The task was to find which of 8 crystals of three elements had a formation energy of -0.25 eV/atom, within 0.05 eV/atom. The formation energy was calculated with optB88-vdW in SIESTA for one candidate at a time. For all candidates, the mean atomic mass was already available, as shown in the table.

```
candidate  structure  mean atomic mass (u)
ReSnSe4         P2/m                103.47
WMoSi4          Cmme                 65.36
FeClO           Pmmn                 35.76
Sc4Te5Se        R-3m                 89.68
SnSiO4         P-3m1                 35.13
ZrTiS6            Pm                 41.43
Na6ZnSb2        C2/m                 49.65
Ni2GeP         P-6m2                 55.25
```

Since earlier results for crystals of three elements mostly paired a higher mean atomic mass with a higher formation energy, this was used to decide which candidate to try. The first calculation was for FeClO, and the result was -1.21 eV/atom. Because the result was too low, the search turned to a higher mean atomic mass. WMoSi4, with a mean atomic mass of 65.36 u, gave -0.26 eV/atom. This was the crystal that was being looked for, so the search ended.